Among 9 crystals of three elements, we looked for one with a mean nearest-neighbour distance of 1.88 Å, allowing 0.03 Å, and evaluated the candidates one by one with LDA in CP2K. Below, each candidate is shown with its known mean atomic mass.

| candidate | structure | mean atomic mass (u) |
|---|---|---|
| Cd3TeSe2 | P3m1 | 103.80 |
| Cu3PS4 | Pm | 43.73 |
| MgSnN2 | P3m1 | 42.76 |
| FeNi2S4 | spinel | 43.07 |
| Al3InN4 | Cm | 31.47 |
| RbGeBr3 | cubic perovskite | 79.56 |
| Ga3Sb2P5 | R3m | 60.76 |
| Al2CoNi | P4/mmm | 42.90 |
| In4Te3S3 | C2/m | 93.83 |

For crystals of three elements, earlier results show a larger mean nearest-neighbour distance mostly where the mean atomic mass is higher, so this trend guides the search.

1. The first candidate is Cu3PS4, whose mean nearest-neighbour distance comes out as 2.16 Å.
2. Since the result is too high, we chose Al3InN4, whose mean atomic mass is lower at 31.47 u, and obtained 1.90 Å.

The result falls within the tolerance, so this is the crystal the search was looking for.